Which of 11 crystals of space group Pm has a shear modulus of 82.7 GPa, within 2.0 GPa? To find out, the shear modulus is calculated with MACE-MPA-0 in MACE 0.3.16, one candidate at a time. Previous calculations supply the starting point here, namely the volume per atom of each candidate:

| candidate | volume per atom (Å³) |
|---|---|
| Al4Ga4As5N3 | 18.11 |
| Pd5Pt3Ge8 | 16.61 |
| Ni4Ru4Si5Ge3 | 13.58 |
| HfV2NiSi4 | 13.71 |
| TaNbMo2As8 | 17.60 |
| Mn2Rh2Pb3Sb | 22.31 |
| Al4Sb2AsP | 25.51 |
| Cd2Pb2Te2SeS | 32.89 |
| Ni4Pd4Si5Ge3 | 14.02 |
| LuYAl2O6 | 11.73 |
| MnFe2PtB4 | 8.63 |

Past results for crystals of space group Pm suggest that a larger volume per atom mostly comes with a lower shear modulus. The search leans on that tendency when picking candidates.

For Cd2Pb2Te2SeS, the first crystal tried, the result is 8.4 GPa. Since the value is below the target, the search moves to a crystal with a smaller volume per atom, namely Ni4Pd4Si5Ge3 (14.02 Å³), which gives 57.4 GPa. Being too low, the result points towards a smaller volume per atom, so MnFe2PtB4 is tried next. Its volume per atom is 8.63 Å³, and it yields 83.1 GPa. That is within the tolerance, so this crystal is the one the search was looking for, found after three runs.